Setting the strain normal to the plane of Zr2Hf2CN3 (Imm2) through the biaxial strain in the (010) plane

At what biaxial strain in the (010) plane does the strain normal to the plane of Zr2Hf2CN3 (Imm2) come to 0.55 %, within 0.08 %? The runs below, done with PBEsol in VASP 6.6.1, answer this. Keep in mind that we can run it at -2, -1, +1 and +2 %, and at no other setting.

I started at +2 %, which gave -0.69 %. The value so far is too low. Since a crystal that is stretched in a plane usually gets thinner across it, the next setting belongs on the side that corrects this, so I tried -1 %, which gives 0.38 %. The direction was right, but the step was too small. The next run, at -2 %, gave 0.77 %. Neither -2 % nor -1 % gives a result within the tolerance, although they are neighbouring settings and 0.55 % lies between their results. Of the two, -1 % comes closest, at 0.38 %. Drawing a straight line between the two results puts the target at about -1.4 %.